Which of these 11 crystals of space group P4mm that contain oxygen has a maximum zone-centre phonon frequency without LO shift of 510.1 cm⁻¹, within 4.0 cm⁻¹? We find out by calculating maximum zone-centre phonon frequency without LO shift for one candidate after another with PBE+D3(BJ) in VASP.

For guidance, this is the known mean atomic mass of each candidate:

```
candidate  mean atomic mass (u)
CaZrI2O2                  69.52
SrZrI2O2                  77.44
Sb2IBrO2                  80.39
LuScI2O2                  84.29
ZnPb3O4                   93.87
CdSn3O4                   66.57
ZnSnO2                    54.02
LaBiI2O2                 105.61
BaZrI2O2                  85.73
AlBiO3                    56.79
In2IBrO2                  78.07
```

In crystals of space group P4mm that contain oxygen, the trend from earlier results is that the maximum zone-centre phonon frequency without LO shift is mostly lower where the mean atomic mass is higher. We'll let that guide the choice.

Starting with LaBiI2O2, the result is 436.4 cm⁻¹.

Too low. Next is BaZrI2O2, whose mean atomic mass is lower at 85.73 u, and it gives 472.5 cm⁻¹.

A linear estimate from the last two runs points to a mean atomic mass of around 65.02 u. So next is CdSn3O4, at 66.57 u, and the result is 510.2 cm⁻¹.

This one meets the target of 510.1 cm⁻¹ within the tolerance, which makes it the crystal we were after.